Among 10 crystals that contain chlorine, we look for a minimum direct gap of 3.8 eV, with a tolerance of 0.1 eV. The minimum direct gap is calculated with PBE+D3 in CP2K, one crystal after another. We took the structures as relaxed with PBE and did not relax them again. The known mean atomic mass of each candidate is given in the following table.

| candidate | mean atomic mass (u) |
|---|---|
| Cs2LiCl3 (Cmcm) | 63.2 |
| Ag4I3Cl (Pm-3m) | 106.0 |
| KClO4 (Pnma) | 23.1 |
| Cs2NaAuCl6 (I4/mmm) | 69.8 |
| Li4I3Cl (Pm-3m) | 55.5 |
| Na2Ag2BrCl3 (Pmm2) | 56.0 |
| Na4I3Cl (Pm-3m) | 63.5 |
| NaLiCl2O8 (Amm2) | 19.1 |
| Li2Ag2BrCl3 (Pmm2) | 52.0 |
| K4I3Cl (Pm-3m) | 71.6 |

In earlier results for crystals that contain chlorine, a higher mean atomic mass usually came with a smaller minimum direct gap. The search makes use of this.

For Li4I3Cl, the first candidate, the minimum direct gap is 4.4 eV. The result is above the target. Next is Na4I3Cl, with a higher mean atomic mass of 63.5 u, which gives 3.8 eV. This is the crystal we were after, which ends the search after two runs.